**Tuning the band gap of WO3 (P4/ncc) by strain along [110] under uniaxial stress**

For WO3 (P4/ncc), we look for the strain along [110] under uniaxial stress that gives a band gap of 0.569 eV within 0.040 eV, using PBEsol calculations in the unnamed code. Runs are possible only at -3, -1.5, 0, +1.5 and +3 %, and the search therefore stays within this set.

The first run, at -3 %, gives 1.250 eV.

An extreme setting opens the search, and its result exceeds the target. The remaining candidates therefore all lie on one side. The protocol now runs 0 % and records 1.035 eV.

Not far enough yet. The next run goes on to +1.5 % and returns 0.670 eV.

The value moves toward the target but falls short, so we go further, to +3 %, and obtain 0.545 eV.

The value falls within the tolerance. We stop the search.

An interpolation between the runs gives 0.569 eV at roughly +2.71 %.